Finding the pressure at which SnO2 (rutile) reaches a target volume per atom

Using PBEsol in VASP, we searched for the pressure at which the volume per atom of SnO2 (rutile) equalled 11.74 Å³ within 0.03 Å³. Calculations were limited to the settings 0, 4, 8 and 12 GPa.

We began at 0 GPa and obtained 12.21 Å³. Given a value that was too high, and given that pressure lowers the volume per atom, the search moved to 4 GPa. The calculation returned 11.97 Å³. Drawing a straight line through the last two results, we estimated the target at about 7.8 GPa. We ran at 8 GPa, the nearest available setting, and obtained 11.75 Å³. The value was within the tolerance of the target, which ended the search.